To find the biaxial strain in the (10-10) plane giving Mg3Cd3Te5Se (P3m1) a density of 4.509 g/cm³ (tolerance 0.008 g/cm³), a series of r2SCAN calculations was carried out in VASP 6.6.1. Results can only be obtained for 0, +1.2, +2.4 and +3.6 %.

A first run at 0 % yields 4.677 g/cm³.

At this stage the result is too high. It is known that stretching a crystal usually lowers its density, so the search moved to +1.2 %, which gave 4.623 g/cm³.

A straight line through the last two runs reaches the target at about +3.7 %. The nearest available setting is +3.6 %, which gives 4.514 g/cm³.

As this is within the tolerance around the target, the search ends.